Among 13 crystals that contain aluminium, a crystal with a maximum zone-centre phonon frequency without LO shift of 579 cm⁻¹ ± 10 cm⁻¹ is sought. Candidates are calculated one after another using MACE 0.3.16 at the MACE-MPA-0 level. The table below lists the candidates together with their mean atomic mass, which is available beforehand.

```
candidate,structure,mean atomic mass (u)
AlGa3InSbAs4,Cm,77
Zr4AlN3,P6_3/mmc,54
AlGaInAs3,P3m1,73
Y3AlGaN5,Cm,43
AlTlAsP,P3m1,84
Al9AgIrRu,P4mm,54
TiAlCoPt,P4mm,82
ScAlAs2,Pnma,55
TiAlW2,Heusler,111
Hf3AlC2,P6_3/mmc,98
Mg3AlGaO6,R3m,24
BaZrAl2O6,R32,38
AlFeO3,R3c,26
```

For crystals that contain aluminium, earlier results indicate that the maximum zone-centre phonon frequency without LO shift is mostly lower where the mean atomic mass is higher. The candidates are chosen on this basis.

Starting with AlFeO3, a value of 614 cm⁻¹ was obtained. As the last result is too high, BaZrAl2O6, with a higher mean atomic mass (38 u), was calculated next and gave 730 cm⁻¹. The value obtained for BaZrAl2O6 runs counter to the rule of thumb, indicating that the mean atomic mass is not all that matters. The search is therefore continued. To bring the value down, the search moved to a higher mean atomic mass: AlGaInAs3, with 73 u, gave 334 cm⁻¹. To bring the value up, the next pick had a lower mean atomic mass. It was Y3AlGaN5, whose mean atomic mass was 43 u, and the result was 578 cm⁻¹. The target of 579 cm⁻¹ is thereby met within the tolerance, and this crystal is identified as the one sought.